**Search among crystals of space group Fm-3m for a given linear thermal expansion coefficient at 300 K**

Goal: find one of 10 crystals of space group Fm-3m with a linear thermal expansion coefficient at 300 K of 6.12 ×10⁻⁶/K, within 0.50 ×10⁻⁶/K. Candidates are calculated one by one with PBEsol in VASP. The table lists the bulk modulus of each candidate from earlier calculations.

| candidate | bulk modulus (GPa) |
|---|---|
| VMo3 | 263.38 |
| Ba3Sr | 10.02 |
| Sc6InSnB2 | 86.26 |
| NbW3 | 289.62 |
| RbKMg2F6 | 74.00 |
| Ta3Au | 215.88 |
| Ca2FeH6 | 64.03 |
| NbV3 | 189.29 |
| Pd6SnPb | 169.46 |
| TaV3 | 197.14 |

In earlier results for crystals of space group Fm-3m, the bulk modulus and the linear thermal expansion coefficient at 300 K mostly move in opposite directions. A higher bulk modulus points to a smaller linear thermal expansion coefficient at 300 K. This guides the search.

The search begins with TaV3, which gives 8.10 ×10⁻⁶/K. This is too high. So a crystal with a higher bulk modulus is next: Ta3Au, with 215.88 GPa. It gives 7.26 ×10⁻⁶/K. Linear estimate: a bulk modulus of about 241.31 GPa. Nearest remaining candidate: VMo3 (263.38 GPa). Result: 5.15 ×10⁻⁶/K. After three runs, the search stopped without a hit. The expected range for the bulk modulus is 215.88 GPa to 263.38 GPa. This follows from the results and the rule used to pick candidates. No untried candidate is inside this range. The best result was 5.15 ×10⁻⁶/K, for VMo3.